HSE06+D4 calculations in the unnamed code, one candidate at a time, seek a band gap of 2.40 eV (within 0.20 eV) among 11 crystals that contain zinc. All calculations use structures relaxed earlier with PBE.

Known mean atomic mass of the candidates:

```
candidate          mean atomic mass (u)
MgZnO2 (P3m1)                     30.42
ZnHg2SeS2 (P3m1)                 101.61
MgZn3Cd2O6 (P31m)                 45.10
ZnO (rock salt)                   40.69
ZnHg4S5 (R3m)                    102.80
ZnSiO3 (Ibam)                     28.29
MgZn7O8 (Pm)                      38.12
MgZnSe2 (P3m1)                    61.91
ZnCdO2 (P3m1)                     52.45
ZnSiO3 (R-3)                      28.29
Mg2Zn3CdO6 (P31m)                 37.76
```

In earlier results for crystals that contain zinc, the band gap is mostly smaller where the mean atomic mass is higher. Candidates are chosen accordingly. The search starts with MgZn7O8, whose band gap comes out as 2.67 eV. To bring the value down, ZnO with a higher mean atomic mass (40.69 u) is calculated next: 2.47 eV. The result is within the tolerance, and this crystal is the one sought.